Problem: find the biaxial strain in the (0001) plane for which the in-plane stress of Mg2Zn2Se3S (P3m1) is 0.687 GPa, within 0.100 GPa. Method: calculations with PBEsol, carried out in SIESTA. Calculations can only be carried out at the following settings: -1, -0.5, +0.5 and +1 %.

A first run is made at -1 %, and it gives -0.961 GPa. The value so far is too low. Since more stretching needs more tensile stress, the next setting to try is -0.5 %, which gives -0.472 GPa. The linear estimate from the last two runs is about +0.69 %. The closest setting we can use is +0.5 %, and there the result is 0.463 GPa. The last step went the right way but not far enough, so the next run is at +1 %, further on. It gives 0.940 GPa. Since +0.5 % and +1 % are neighbouring settings whose results enclose the target of 0.687 GPa, and neither result falls within the tolerance, no available setting meets the target. We report +0.5 %, which comes closest with 0.463 GPa. A straight line between the two results puts the target at about +0.73 %.

To close, the runs are gathered in one table, kept in the order in which they were made.

| strain (%) | in-plane stress (GPa) |
|---|---|
| -1 | -0.961 |
| -0.5 | -0.472 |
| 0.5 | 0.463 |
| 1 | 0.940 |